Finding a target formation energy among crystals that contain gallium

Out of 10 crystals that contain gallium, we want one whose formation energy comes to -0.1107 eV/atom, with a tolerance of 0.0200 eV/atom. The formation energy is computed with PBE+D3(BJ) in SIESTA, one candidate after another. Earlier calculations give the volume per atom for each of the candidates, as listed below.

| candidate | structure | volume per atom (Å³) |
|---|---|---|
| Al3GaP4 | P-43m | 20.5 |
| GaBAsN | P-6m2 | 17.1 |
| AlGa2P2N | Imm2 | 16.9 |
| Al2Ga2In4SbAs7 | Amm2 | 26.7 |
| Al3Ga3Sb4As2 | Cm | 27.2 |
| AlGa3Sb4 | Cm | 29.4 |
| Ga5InAs5P | Cm | 23.7 |
| ZnGa2Se4 | Ama2 | 24.2 |
| Ga4InAs5 | R3m | 24.6 |
| AlGa2N3 | R3 | 11.3 |

Among crystals that contain gallium, a larger volume per atom mostly goes with a higher formation energy, according to earlier results. That helps us decide which candidate to try. Our first candidate, Al3GaP4, gives a formation energy of -0.5396 eV/atom. To bring the result up, we choose Al3Ga3Sb4As2, whose volume per atom of 27.2 Å³ is larger. Its result is -0.1631 eV/atom. A straight line through the last two results puts the target at a volume per atom of about 28.1 Å³. Among the remaining candidates, AlGa3Sb4 comes nearest (29.4 Å³), and it gives -0.1071 eV/atom. That matches the target within the tolerance, and the search ends with this crystal.